**Which biaxial strain in its plane gives NbTe2 (single layer) the mean nearest-neighbour distance we want?**

Using rSCAN in GPAW, I look for the biaxial strain in its plane at which the mean nearest-neighbour distance of NbTe2 (single layer) equals 2.7946 Å, within 0.0010 Å. For this exercise, runs are possible at -1.2, 0, +1.2 and +2.4 % only.

Starting at 0 %, I obtain 2.8038 Å. The value so far is too high. Since stretching a crystal usually moves its atoms apart, I know which side to search on, and I try -1.2 % next. It gives 2.7952 Å. That is within the tolerance, which ends the search.